**Dependence of the density of Nb2As3P (C2/m) on the share of Nb replaced by Ta and search for a target value**

The aim is to identify the share of Nb replaced by Ta for which the density of Nb2As3P (C2/m) equals 8.21 g/cm³ to within 0.10 g/cm³. This is addressed by calculations with GPAW 26.7.0 at the PBE level. The set of settings for which runs are possible is limited to 0, 25, 50, 75 and 100 %.

The search is started at 100 %, which yields 9.59 g/cm³. With the first run placed at the extreme setting and its value too high, all remaining candidates lay on one side. Of these, 75 % was calculated next and yielded 8.91 g/cm³. A linear estimate from the last two runs places the target at about 49 %. The calculation is therefore performed at 50 %, the closest available setting, and yields 8.22 g/cm³. The target value, 8.21 g/cm³, is thus reached within the tolerance, and the search was stopped.